Which of 15 crystals that contain germanium has a minimum direct gap of 5.353 eV, to within 0.100 eV? Each candidate is calculated in turn with rev-vdW-DF2 in CP2K 2026.2. The candidates and their mean nearest-neighbour distance, taken from earlier calculations, are shown below.

```
candidate           mean nearest-neighbour distance (Å)
Ge2Sb2Te5 (P-3m1)                                 3.038
GeO2 (I-42d)                                      1.776
GeH3F (P2_1/c)                                    1.594
GeSnTeSe (R3m)                                    2.888
GeSb2Te3Se (R3m)                                  2.983
GeSnSe2 (R3m)                                     2.827
SiGeO4 (Cmmm)                                     1.818
GeSnTe2 (R3m)                                     2.999
Ge2SeS (Pmc2_1)                                   2.514
Ge2TeS (Cm)                                       2.622
GeSnO2 (P4/nmm)                                   2.188
GeBi2Sb2Te7 (P3m1)                                3.089
Sc3GeSbSe7 (P3m1)                                 2.724
ZrSiGe4N8 (C2/m)                                  1.943
SiGe4SnN8 (C2/m)                                  1.954
```

Earlier results for crystals that contain germanium show that those with a larger mean nearest-neighbour distance mostly have a smaller minimum direct gap, which guides the choice of candidate.

First, Ge2TeS is calculated: 0.800 eV. This is too low, so a crystal with a smaller mean nearest-neighbour distance is tried next: GeH3F, whose mean nearest-neighbour distance is 1.594 Å. It gives 5.412 eV. This crystal is therefore the one that was looked for, and no further candidates need checking.